To find the biaxial strain in the (0001) plane at which SiGe4Sn3 (R3) has a density of 5.62 g/cm³ (within 0.01 g/cm³), I ran MACE-MPA-0 calculations in MACE 0.3.16. We can run the calculations at -1, 0, +1 and +2 % and at no other setting.

A first calculation at 0 % returns 5.56 g/cm³.

So far the value is too low. The next setting follows from the fact that stretching a crystal usually lowers its density, which points to −1 %. Its result is 5.62 g/cm³.

This is close enough to 5.62 g/cm³, and the search ends after two runs.